# Selection of crystals of space group Pm that contain oxygen by bulk modulus

Which of 11 crystals of space group Pm that contain oxygen has a bulk modulus of 157 GPa, to within 6 GPa? To answer this, the bulk modulus is calculated for individual candidates in turn, using PBEsol in VASP.

For each candidate, the formation energy is already known from previous calculations and is listed below.

\begin{tabular}{lr}
\hline
candidate & formation energy (eV/atom) \\
\hline
Li4H8Br3ClO4 & -1.38 \\
ZnGeO2 & -1.22 \\
Ba2SeSO6 & -2.16 \\
Mg2ZnCdS2O2 & -1.46 \\
ZrHfGeSnO8 & -2.63 \\
Ta2NbSbO10 & -2.36 \\
Mg2ZnCdO4 & -1.96 \\
TaNbV2O10 & -2.52 \\
Mg2ZnCdS3O & -1.26 \\
Mg4ZnCdO6 & -2.25 \\
MgBe3O4 & -2.70 \\
\hline
\end{tabular}

Among crystals of space group Pm that contain oxygen, a higher formation energy has in earlier results mostly gone with a lower bulk modulus. The choice of candidates is guided accordingly. A first calculation, for Ba2SeSO6, gives 52 GPa. With the result too low, a candidate with a lower formation energy is selected, namely MgBe3O4 at -2.70 eV/atom. It yields 182 GPa. The linear estimate based on the last two results corresponds to a formation energy of approximately -2.60 eV/atom. The next candidate is therefore ZrHfGeSnO8, with -2.63 eV/atom, which gives 214 GPa. Against the expected tendency, ZrHfGeSnO8 gives a result further from the target. The formation energy evidently does not determine the outcome on its own, and the search proceeds. To lower the result, the next crystal has a higher formation energy: Mg4ZnCdO6, at -2.25 eV/atom. Its calculation gives 161 GPa. The search is therefore complete, with this crystal as the result after four runs.